At which share of Ga replaced by Al does the volume per atom of Ga4Sb3P (Amm2) come to 26.371 Å³, within 0.020 Å³? We determine this with PBEsol in Quantum ESPRESSO 7.5. Only the settings 0, 25, 50 and 75 % are open to calculation.

We start at 50 % and obtain 26.496 Å³.

The value is too high. With only one run we cannot tell the direction, so we try 0 % as well and obtain 26.281 Å³.

Drawing a straight line through the last two results, we expect the target at about 21 %. The nearest setting, 25 %, yields 26.369 Å³.

The value falls within the tolerance, and the search concludes here.